For CsAu (CsCl type), the pressure giving a change in volume per atom of −10.406 % within 0.700 % is sought through r2SCAN calculations in VASP 6.6.1. Runs are available at 2, 4, 6 and 8 GPa and at no intermediate values.

A first calculation at 8 GPa returns −24.298 %. Here the first setting, taken from one end of the range, gave too low a result. Consequently, the search moves to 4 GPa, which gives −16.466 %. A straight line through the last two runs reaches the target near 0.9 GPa. The nearest available setting, 2 GPa, gives −10.257 %. This value is within the tolerance, and the search stops here after three runs.